### Al3InN4 (P3m1) and biaxial strain in the (0001) plane: a step-by-step search for a wanted strain normal to the plane

In this example we want to find the biaxial strain in the (0001) plane at which the strain normal to the plane of Al3InN4 (P3m1) comes to -0.6 %, within 0.1 %. We answer this with calculations using PBEsol in VASP. Only -2, -1, +1 and +2 % are available as settings for the runs, and any answer must be chosen from among them.

A first run at -1 % gives us 0.6 %. With a value that is too high, we can use what physics tells us to pick the next setting. In this case a crystal that is stretched in a plane usually gets thinner across it, which points toward +1 %, and that setting gives -0.6 %. That result is close enough to the target, -0.6 %, and the search ends after two runs.